At which biaxial strain in the (0001) plane does the strain normal to the plane of TaCrMoC3 (P3m1) come to 0.8 %, within 0.2 %? This is answered with calculations using MACE-MPA-0 in MACE. The choice is limited to -2, -1, +1 and +2 %, because runs were possible only at these settings.

At +2 %, the first calculation gives −1.5 %. Up to this point the value was too low. It is known that a crystal that is stretched in a plane usually gets thinner across it, so the search moved to +1 % and obtained −0.8 %. A linear estimate from the last two runs puts the target at about −1.3 %, so the next run is at −1 %, the nearest setting available. It gives 0.8 %. The difference from the target is within the tolerance, and the search was complete after three runs.